# Finding the biaxial strain in the (10-10) plane at which Cd (hcp) reaches a target mean nearest-neighbour distance

To answer at which biaxial strain in the (10-10) plane the mean nearest-neighbour distance of Cd (hcp) reaches 2.8802 Å within 0.0070 Å, runs with PBEsol in SIESTA 5.4.2 are carried out. Within this work, runs are possible at -4.5, -3, -1.5 and 0 % and at no other settings.

At 0 %, the first run yields 2.9652 Å. It is known that stretching a crystal usually moves its atoms apart. With the present value too high, the next run therefore uses -1.5 %, which yields 2.9207 Å. According to a linear estimate from the last two runs, the target lies near -2.9 %. The closest available setting, -3 %, gives 2.8762 Å. This is within the tolerance, so the search ends here.